I search for the pressure that brings the lattice parameter a of HfSnSe4 (P-3m1) to 3.627 Å ± 0.006 Å, calculating with CHGNet 0.3.0+D3(BJ) in the chgnet package. The settings I can compute are limited to 0, 1.5, 3 and 6 GPa.

Starting at 0 GPa, I get 3.756 Å. So far the result is too high. Because pressure usually shortens the lattice parameters, the next run used 3 GPa. It gives 3.678 Å. Fitting a straight line to the last two runs, I expect the target near 5.0 GPa. The run at 6 GPa, the nearest option, gives 3.631 Å. This meets the target within the tolerance, which ends the search after three runs.

I summarise all of these runs in the following table, in the order made.

```
pressure (GPa)	a (Å)
0	3.756
3	3.678
6	3.631
```